Searching crystals that contain sodium for a target band gap

This protocol describes a search through 12 crystals that contain sodium for a band gap of 2.7 eV, within 0.1 eV. The candidates are calculated one by one with SIESTA 5.4.2 at the PBE level. Previous calculations provide the formation energy of all candidates, and we summarise them in the table that follows.

```
candidate,structure,formation energy (eV/atom)
NaAgBrCl,R3m,-1.15
NaCuO,half-Heusler,-0.50
Na6ZnTl2,C2/m,-0.03
NaSrLaTi4PbO12,P-42m,-2.94
NaCuO2,Cmc2_1,-0.91
Na3Ag2,P4/mmm,0.02
CsNaCl2,R-3m,-2.06
CsNaF3,cubic perovskite,-2.39
Na3NbO8,I-42m,-1.39
NaAgPdH4,P4_2/mmc,-0.08
Na3TaNb2O9,P-3m1,-2.61
NaBiS2,I4_1/amd,-0.79
```

To guide the choice, we rely on a trend seen in earlier results for crystals that contain sodium: where the formation energy is higher, the band gap is mostly smaller.

For NaAgPdH4, the first candidate, the band gap is 1.1 eV.

Since we are below the target, we move to a lower formation energy. NaAgBrCl, at -1.15 eV/atom, gives 2.4 eV.

The last two results, on a straight line, point to a formation energy of roughly -1.40 eV/atom. Among those left, Na3NbO8 is closest (-1.39 eV/atom). Result: 2.7 eV.

This value matches the target of 2.7 eV, so the crystal is the one sought, and we stop here.